## Locating a given gap between filled and empty levels among point defects in crystals that contain silicon

A search was made among 10 point defects in crystals that contain silicon for a gap between filled and empty levels of 1.00 eV, within 0.05 eV, with each candidate calculated in turn using r2SCANh in the unnamed plane-wave code.

The table below gives the distance to the site's neighbours of every candidate, as known from previous calculations.

\begin{tabular}{lrrr}
\hline
candidate & crystal structure & defect & mean distance to neighbours (Å) \\
\hline
ZnAg2SiO4 & Pc & Hg-doped, cell of 32 atoms & 2.2161 \\
BaSi2 & Pnma & 3.12\% Cl & 3.1403 \\
Si3N4 & P6\_3/m & 8.33\% Nb & 1.9618 \\
SiO2 & I-42d & 12.5\% Fe & 1.7562 \\
Si2N2O & Cmc2\_1 & W-doped, cell of 60 atoms & 1.9414 \\
ZnCu2SiSe4 & Pmn2\_1 & 12.5\% Cd & 2.6318 \\
Sr3SiO & Pnma & S-doped, cell of 40 atoms & 2.7998 \\
MgSiN2 & Pna2\_1 & 12.5\% Sb & 2.4016 \\
SiC & zinc blende & O-doped, cell of 54 atoms & 2.0047 \\
WSi2 & P6\_222 & Ge-doped, cell of 27 atoms & 2.6372 \\
\hline
\end{tabular}

For point defects in crystals that contain silicon, previous results indicated that the distance to the site's neighbours and the gap between filled and empty levels mostly moved in opposite directions, those with a larger distance to the site's neighbours having a smaller gap between filled and empty levels. This informed the selection. The first candidate was Si3N4 with 8.33% Nb, whose gap between filled and empty levels came out as 1.39 eV. The value lay above the target, so the search moved to a larger distance to the site's neighbours. For Hg-doped ZnAg2SiO4, with 2.2161 Å, the calculation gave 1.57 eV. For Hg-doped ZnAg2SiO4, the result moved in the wrong direction, so the distance to the site's neighbours alone did not determine the outcome. To lower the result, a candidate with a larger distance to the site's neighbours was selected, namely ZnCu2SiSe4 with 12.5% Cd (2.6318 Å). It gave 1.63 eV. The value for ZnCu2SiSe4 with 12.5% Cd departed from the target rather than approaching it, indicating that factors other than the distance to the site's neighbours were involved. Being too high, the result led to the choice of BaSi2 with 3.12% Cl, a crystal with a larger distance to the site's neighbours of 3.1403 Å, which yielded 1.00 eV. The search concluded with BaSi2 with 3.12% Cl, whose value of 1.00 eV met the target.